I look for the strain along [0001] under uniaxial stress that gives Cu2TeSe (P-6m2) a uniaxial stress of 0.935 GPa, within 0.100 GPa. Method: PBEsol, run in VASP 6.6.1. My choice is limited to -1.6, -0.8, +0.8 and +1.6 %.

I start at -1.6 %. It gives -1.173 GPa. So far the result is too low. I know that more stretching needs more tensile stress. That points to +0.8 %, and there I got 0.498 GPa. The last two points, joined by a straight line, put the target near +1.43 %. Closest available: +1.6 %. It gives 0.945 GPa. That meets the target of 0.935 GPa, and I end the search.

The table lists every run so far, in the order of execution.

| strain (%) | uniaxial stress (GPa) |
|---|---|
| -1.6 | -1.173 |
| 0.8 | 0.498 |
| 1.6 | 0.945 |